The question is which of 13 crystals that contain platinum has a bulk modulus of 172.0 GPa, within 7.0 GPa. The bulk modulus is calculated for one candidate at a time with PBEsol in VASP 6.6.1.

Listed below is the formation energy of every candidate, as obtained in earlier calculations.

```
candidate      structure  formation energy (eV/atom)
NiPtSiGe            P4mm                     -0.4289
GaInPt      half-Heusler                     -0.4789
MgPtSb      half-Heusler                     -0.7053
MgNbPt2           P4/mmm                     -0.7639
InCuPt2           P4/mmm                     -0.3695
PtRhIr2           I4/mmm                      0.0393
Ti2NiPtGe2           R3m                     -0.7971
AuPt             WC type                      0.0519
PtRhSi      half-Heusler                     -0.8274
K2PtCl6            Fm-3m                     -1.2785
PdPt2Te6             R-3                     -0.3980
Pd3Pt         Cu3Au type                     -0.0215
CoNi2Pt3          P4/mmm                     -0.0906
```

In earlier results for crystals that contain platinum, the bulk modulus is mostly higher where the formation energy is higher. This is used to choose the next candidate. A first calculation, for K2PtCl6, yields a bulk modulus of 15.9 GPa. This is too low, so a crystal with a higher formation energy is next: GaInPt, with -0.4789 eV/atom. It gives 115.2 GPa. A straight line through the last two results puts the target at a formation energy of about -0.0215 eV/atom. Of those left, Pd3Pt comes nearest (-0.0215 eV/atom), and it gives 227.2 GPa. Linear estimation from the last two results suggests a formation energy of about -0.2469 eV/atom. With -0.3695 eV/atom, InCuPt2 is the nearest candidate left. It yields 197.9 GPa. This is too high, so a crystal with a lower formation energy is next: NiPtSiGe, with -0.4289 eV/atom. It gives 176.5 GPa. With this result, the crystal sought has been found.